## TaNb6 (I4/mmm) and biaxial strain in the (001) plane: a step-by-step search for a wanted density

The task is to find the biaxial strain in the (001) plane at which TaNb6 (I4/mmm) has a density of 9.649 g/cm³, give or take 0.009 g/cm³. We use r2SCAN in the unnamed code and try one setting after another. Only 0, +0.8, +1.6 and +2.4 % are available as settings for the runs, and any answer must be chosen from among them.

At 0 %, the starting point of the search, the result is 9.716 g/cm³.

Because the current value is too high, we need to push it the other way. Here a basic physical fact helps: stretching a crystal usually lowers its density. Following it, we choose +0.8 % and obtain 9.654 g/cm³. This is close enough to 9.649 g/cm³ to count as a match, so no further runs are needed. In total we made two runs.